Screening lithium-doped crystals for a target substitution energy

Which of 10 lithium-doped crystals has a substitution energy of -3.474 eV, within 0.200 eV? To answer this, the substitution energy of one candidate after another is calculated with PET-OMAD-S in UPET.

Previous calculations supply the change in volume per atom of all candidates, as shown in the table below.

```json
[
  {"candidate": "Al4Ni2AgRu", "crystal structure": "P4/mmm", "defect": "Li-doped, cell of 32 atoms", "change in volume (%)": -1.1},
  {"candidate": "Ti6AuIr", "crystal structure": "Pm-3", "defect": "Li-doped, cell of 32 atoms", "change in volume (%)": 0.0},
  {"candidate": "Ag2SeO4", "crystal structure": "Fddd", "defect": "Li-doped, cell of 28 atoms", "change in volume (%)": -2.0},
  {"candidate": "Nb3Au", "crystal structure": "Pm-3n", "defect": "Li-doped, cell of 32 atoms", "change in volume (%)": -0.6},
  {"candidate": "CdSnB4", "crystal structure": "Pmmm", "defect": "Li-doped, cell of 24 atoms", "change in volume (%)": -4.6},
  {"candidate": "SnPb3Te4", "crystal structure": "R3m", "defect": "Li-doped, cell of 32 atoms", "change in volume (%)": -0.7},
  {"candidate": "Mg3Sc", "crystal structure": "Cu3Au type", "defect": "Li-doped, cell of 32 atoms", "change in volume (%)": -0.2},
  {"candidate": "Zn3Ga2Se6", "crystal structure": "R3", "defect": "Li-doped, cell of 33 atoms", "change in volume (%)": 0.2},
  {"candidate": "WSi2", "crystal structure": "I4/mmm", "defect": "Li-doped, cell of 27 atoms", "change in volume (%)": 0.2},
  {"candidate": "AlNi", "crystal structure": "CsCl type", "defect": "Li-doped, cell of 32 atoms", "change in volume (%)": -0.4}
]
```

In earlier results for lithium-doped crystals, candidates with a larger change in volume per atom have mostly had a higher substitution energy. This is used here to narrow the choice.

Starting with Li-doped Mg3Sc, we obtain 0.403 eV. Since the last result is too high, Li-doped Ag2SeO4 is chosen next for its smaller change in volume per atom of -2.0 %. The calculation gives -3.368 eV. This crystal is therefore the one that was looked for, and the search ends here.